### Locating a prescribed shear modulus within crystals that contain nitrogen

The task is to find a crystal with a shear modulus of 100.90 GPa, within 5.00 GPa, among 13 crystals that contain nitrogen. Each candidate is calculated separately with PBEsol in the unnamed code.

The following table gives the formation energy of the candidates. The values come from earlier calculations.

| candidate | structure | formation energy (eV/atom) |
|---|---|---|
| YScAlGaN4 | Pm | -1.27 |
| Al2GaIn2N5 | R3m | -0.59 |
| Hf2TaWN2 | P4mm | -0.55 |
| ZrHf3N4 | Cmmm | -1.89 |
| Y3Sc4InN8 | Pmmm | -1.62 |
| ZrHf2CN2 | P-3m1 | -1.64 |
| YSc2InN4 | P2/m | -1.40 |
| Th2BrN2Cl | P4mm | -2.15 |
| ZrHf3N4 | Pm-3m | -1.89 |
| La3YN | Pm-3m | -0.53 |
| Sc4InN5 | C2/m | -1.60 |
| Hf3NbN4 | Pmmm | -1.71 |
| Zr2SiN3 | P-3m1 | -1.22 |

Among crystals that contain nitrogen, a higher formation energy has in earlier results mostly gone together with a lower shear modulus. The search draws on this tendency.

The search starts with ZrHf3N4 (Cmmm). The result is 163.09 GPa. Since the value is too high, the next candidate should have a higher formation energy. For Zr2SiN3 (-1.22 eV/atom), the result is 126.86 GPa. The last two results define a straight line. It reaches the target at a formation energy of roughly -0.74 eV/atom, so Al2GaIn2N5, at -0.59 eV/atom, is next. Its value is 78.14 GPa. The search ends without a match. On the results so far and the rule that guided the search, the wanted crystal should have a formation energy between -1.22 eV/atom and -0.59 eV/atom. None of the untried candidates lies in that range. The closest result was that of Al2GaIn2N5, at 78.14 GPa.